We want to find the biaxial strain in the (001) plane at which Al3GaIn2N6 (Cm) has a strain normal to the plane of -0.630 %, give or take 0.100 %. The runs use PBEsol in VASP. You can choose from -1.5, -0.75, +0.75 and +1.5 %. Other settings cannot be run.

We start at -1.5 % and get 1.241 %. We know that a crystal that is stretched in a plane usually gets thinner across it. With the current value too high, the workflow steps to +0.75 % and obtains -0.627 %. The result falls within the tolerance, which completes the search.